**Determination of the pressure at which LiLaHfTiO6 (F-43m) attains a target lattice parameter a**

Calculations with r2SCAN in VASP were used to find the pressure that brings the lattice parameter a of LiLaHfTiO6 (F-43m) to 7.896 Å within 0.006 Å. Calculations are available only at 0, 2.5, 5 and 10 GPa.

A first run was made at 0 GPa. It gives 7.931 Å. The result is too high. The side of the next step is fixed by the fact that pressure usually shortens the lattice parameters, and the run at 5 GPa gave 7.867 Å. Drawing a straight line through the last two points places the target at about 2.7 GPa. The run at 2.5 GPa, the nearest available setting, gives 7.898 Å. This value lies within the tolerance of the target, and the search stops here.